The target is a lattice parameter a of 4.698 Å for VHI (P6_3/mmc), within 0.010 Å. The setting to vary is the pressure. Each run uses MACE-MPA-0 in MACE. Only the following settings can be computed: 0, 2, 4 and 6 GPa.

First run: at 0 GPa, the value is 4.821 Å.

The value so far is too high. We know that pressure usually shortens the lattice parameters. The next setting is therefore 4 GPa. It gives 4.668 Å.

The target lies between the results at 0 GPa and 4 GPa. So the next run is at 2 GPa, between them. It gives 4.737 Å.

Setting 2 GPa and setting 4 GPa sit next to each other. Their results enclose 4.698 Å. Neither is within the tolerance. We report 4 GPa, which gives 4.668 Å. The target would be reached at about 3.1 GPa by linear interpolation.